With PBEsol in GPAW 26.7.0, 9 hafnium-doped crystals are calculated one at a time until a change in volume per atom within 0.09 % of -3.35 % is found. Values of distance to the site's neighbours from earlier calculations are given for all candidates in the table below.

```
candidate  crystal structure                      defect  mean distance to neighbours (Å)
TiNbCo4                F-43m  Hf-doped, cell of 24 atoms                             2.81
PbTe               rock salt  Hf-doped, cell of 32 atoms                             2.93
NbMo2              CdI2 type  Hf-doped, cell of 27 atoms                             2.92
TaNbVC3                 P3m1  Hf-doped, cell of 24 atoms                             2.24
TaNbCo4                F-43m  Hf-doped, cell of 24 atoms                             2.82
TiNbAlC                P-3m1  Hf-doped, cell of 32 atoms                             2.22
ZrTi3Si8                  Cm  Hf-doped, cell of 24 atoms                             2.72
SrAg2                   Imma  Hf-doped, cell of 24 atoms                             3.40
Al2InP3                   Cm  Hf-doped, cell of 36 atoms                             2.50
```

Among hafnium-doped crystals, earlier calculations indicate that a larger distance to the site's neighbours usually goes with a smaller change in volume per atom, and the search is guided accordingly.

1. Hf-doped Al2InP3 is calculated first, giving a change in volume per atom of -0.02 %.
2. Above target. Next: Hf-doped SrAg2, larger distance to the site's neighbours (3.40 Å). Result: -3.38 %.

The result matches the target of -3.35 %, so this crystal is the one looked for, found after two runs.